## Screening crystals that contain phosphorus by density

Which of 12 crystals that contain phosphorus has a density of 2.5 g/cm³, within 0.2 g/cm³? The density is calculated with PBE in VASP 6.6.1, one candidate at a time. The table below gives the known mean atomic mass of each candidate.

```
candidate     structure  mean atomic mass (u)
Al2BiP            P-4m2                  73.5
Ge3P4             I-43d                  48.8
Si7P              P-43m                  28.4
LiPS3              I4mm                  26.8
PtP             WC type                 113.0
ScAlSbP3         P4/mmm                  47.8
Al5P2             P-3m1                  28.1
Ho3RuP            Pm-3m                 125.4
Ga2P              F-43m                  56.8
PC5               P-31m                  15.2
Pb2P       antifluorite                 148.5
MoP              P4/mmm                  63.5
```

For crystals that contain phosphorus, earlier data suggest the mean atomic mass and the density mostly rise together: a higher mean atomic mass usually means a higher density. This steers the search.

The first candidate is MoP, with a density of 6.7 g/cm³. That is too high, so a crystal with a lower mean atomic mass is next: PC5, whose mean atomic mass is 15.2 u. It gives 2.2 g/cm³. By a straight line through the two latest points, the target corresponds to a mean atomic mass of about 18.4 u. We pick LiPS3, at 26.8 u, and get 2.0 g/cm³. Here the rule of thumb fails: LiPS3 lands further from the target. Mean atomic mass is clearly only part of the picture. The search continues. Since the value falls short, we turn to Si7P, with a higher mean atomic mass of 28.4 u. The result is 2.4 g/cm³. With 2.4 g/cm³, the crystal Si7P meets the target. That took four runs in total.